Which strain along [111] under uniaxial stress brings YRh3C (Pm-3m) to the wanted mean nearest-neighbour distance?

At which strain along [111] under uniaxial stress does the mean nearest-neighbour distance of YRh3C (Pm-3m) come to 2.2511 Å, within 0.0005 Å? We run PBE calculations in the unnamed code to find out. We restrict the search to -1.5, 0, +1.5 and +3 %, since the setup allows runs at these settings only.

At 0 %, the first calculation yields 2.2590 Å. The result so far is too high. Since stretching a crystal usually moves its atoms apart, the search moves to -1.5 %, which gives 2.2514 Å. This falls within the tolerance, which completes the search in two runs.